The target was a degree of spin polarisation near the Fermi level of 38.4 %, with a tolerance of 4.0 %, and the candidates were 14 crystals of four elements. Each run used PW91 in VASP 6.6.1 and covered a single candidate. The structures used here had first been relaxed with a different method, PBEsol. Before any runs were made, the mean atomic mass of every candidate was available, and the table listed it.

| candidate | mean atomic mass (u) |
|---|---|
| K2MnCuF6 (Fm-3m) | 31.07 |
| K2MnAgF6 (Fm-3m) | 35.50 |
| Mn6ZnSnC2 (P4/mmm) | 53.77 |
| Ba2RuPbO6 (P4/mmm) | 67.89 |
| HfCoNiSi2 (I-4m2) | 70.46 |
| VAlAsN (P3m1) | 41.71 |
| RhMoS2O2 (Cmmm) | 49.16 |
| K4CrCuS4 (I222) | 40.02 |
| KMnCu3S4 (P-43m) | 45.88 |
| BaSrRu2O6 (Imm2) | 52.31 |
| CaCoNiP2 (I-4m2) | 43.93 |
| MnAl2ReSn2 (P-4m2) | 88.76 |
| CaCoAgAs2 (I-4m2) | 71.34 |
| CrRhS2O2 (Cmmm) | 41.84 |

Among crystals of four elements, earlier results showed that the degree of spin polarisation near the Fermi level was mostly lower where the mean atomic mass was higher. The search followed this trend.

1. The first candidate was HfCoNiSi2, whose degree of spin polarisation near the Fermi level came out as 2.5 %.
2. Since the value was below the target, the search moved to a lower mean atomic mass with Mn6ZnSnC2, at 53.77 u, which gave 37.5 %.

This crystal fell within the tolerance, so the search was complete after two runs.